The question is which of 14 crystals that contain hafnium has a shear modulus of 64.81 GPa, within 4.00 GPa. I calculate the shear modulus for one candidate at a time with PET-OMat-S in UPET.

Known values of the mean nearest-neighbour distance, from earlier calculations, for each candidate:

| candidate | mean nearest-neighbour distance (Å) |
|---|---|
| HfMnZn (Ama2) | 2.53 |
| ZrHf2PdSi4 (Pm) | 2.55 |
| CaHfPN (R3m) | 2.45 |
| HfNbSiC (P4/mmm) | 2.45 |
| HfMoN2 (Imm2) | 2.22 |
| Hf2NbVO8 (Cmm2) | 2.03 |
| Hf6Ga2Re (P-62m) | 2.83 |
| Hf3Nb3CN5 (P3m1) | 2.23 |
| Zr2Hf2Nb2C3N3 (Pm) | 2.25 |
| HfNbSi2C4 (P3m1) | 1.97 |
| Hf4Ti3IrSi8 (Pm) | 2.53 |
| YZrHfTi (Cm) | 3.03 |
| ZrHfMoN3 (P3m1) | 2.21 |
| Zr2HfTiN4 (P2/m) | 2.22 |

In earlier results for crystals that contain hafnium, the ones with a larger mean nearest-neighbour distance have mostly shown a lower shear modulus. This guides which candidate I try next. The first candidate is Zr2Hf2Nb2C3N3, which gives 149.70 GPa. The last value is too high. I continue with Hf6Ga2Re, whose mean nearest-neighbour distance of 2.83 Å is larger, and get 39.48 GPa. Since the result falls short of the target, I choose ZrHf2PdSi4, with a smaller mean nearest-neighbour distance of 2.55 Å. It yields 50.00 GPa. The last value is too low. I continue with CaHfPN, whose mean nearest-neighbour distance of 2.45 Å is smaller, and get 67.22 GPa. This is the crystal sought. The search is complete.